Search over biaxial strain in the (001) plane for a target volume per atom in CuAgO2 (C2/m)

At which biaxial strain in the (001) plane does CuAgO2 (C2/m) attain a volume per atom of 12.964 Å³, within 0.010 Å³? The question was addressed by a series of PBE calculations in VASP. Runs can be carried out at -3, -2, -1 and 0 % and at no other settings.

The first setting tested was 0 %, giving 13.080 Å³. It is known that stretching a crystal usually gives it more volume. Because the current value is too high, −1 % was chosen next, and it yielded 12.962 Å³. The target of 12.964 Å³ is thereby met within the tolerance, and the search was stopped.